Find the biaxial strain in the (110) plane for which the volume per atom of CdTe (rock salt) is 27.91 Å³, to within 0.04 Å³. The volume per atom comes from MS-B86bl calculations in VASP. The available settings are -1.5, -0.75, 0, +0.75 and +1.5 %. There are no runs at any other setting.

At +1.5 %, the result is 28.42 Å³. Current value: too high. The physics says that stretching a crystal usually gives it more volume, so the next setting is +0.75 %, and it yields 28.22 Å³.

A straight line through the last two runs reaches the target at about -0.41 %. The nearest available setting is -0.75 %, which gives 27.79 Å³. A linear estimate from the last two runs gives about -0.33 %. The closest available setting is 0 %, and it gives 28.01 Å³. Between -0.75 % and 0 % there is no further setting, and the target of 27.91 Å³ lies between their results. Neither is close enough. The nearest is 0 % with 28.01 Å³, and a straight line through the two results crosses 27.91 Å³ at about -0.34 %.